### Matching a required density within a set of crystals that contain lead

Among 9 crystals that contain lead, one is sought whose density equals 14.87 g/cm³ within 0.07 g/cm³. The candidates are calculated one after the other with BLYP+D4 in VASP. For each candidate, the already known mean atomic mass is listed below.

| candidate | structure | mean atomic mass (u) |
|---|---|---|
| Au2Pb | cubic Laves | 200.4 |
| PbSe | CsCl type | 143.1 |
| PbTe | rock salt | 167.4 |
| PbS | Cmcm | 119.6 |
| PbF2 | fluorite | 81.7 |
| PbSe | rock salt | 143.1 |
| PbS | WC type | 119.6 |
| CsPbCl3 | cubic perovskite | 89.3 |
| PbS | rock salt | 119.6 |

The choice is guided by earlier results for crystals that contain lead: where the mean atomic mass is higher, the density is mostly higher as well.

The first crystal calculated is PbS (WC type), with a result of 7.28 g/cm³.

Since the value is too low, a candidate with a higher mean atomic mass is chosen, namely Au2Pb (200.4 u). The calculation gives 14.86 g/cm³.

This crystal therefore satisfies the condition, and the search ends after two runs.